Finding the biaxial strain in the (001) plane that gives Zr3Nb3C2N4 (P4mm) the wanted density

For Zr3Nb3C2N4 (P4mm) I looked for the biaxial strain in the (001) plane that gives a density of 7.324 g/cm³, accepting a deviation of up to 0.030 g/cm³. The calculations were done with PBE in VASP 6.6.1. My runs are limited to -1.5, 0, +1.5 and +3 %.

My first setting was 0 %, which gives 7.518 g/cm³. Status: the value is too high. From physics, stretching a crystal usually lowers its density. I therefore ran +3 % next, which returned 7.169 g/cm³.

The straight line through the last two results meets the target at about +1.7 %. At +1.5 %, the closest setting, the result is 7.338 g/cm³. That is within tolerance, so I stopped there.